The volume per atom of RbLuSe2 (R-3m) as a function of strain along [0001] under uniaxial stress: locating the target

The question for RbLuSe2 (R-3m) is at which strain along [0001] under uniaxial stress its volume per atom reaches 28.51 Å³, within 0.04 Å³. We are answering it with SevenNet-0+D3(BJ) calculations in SevenNet. We can carry out the calculations at -3, -1.5, 0, +1.5 and +3 %, and at no other settings.

We started at 0 % and got 28.85 Å³. Our current value is too high, and stretching a crystal usually gives it more volume. That tells us which side to search, so the next setting was −3 %, giving 28.49 Å³. This is close enough to the target of 28.51 Å³, and we stop after two runs.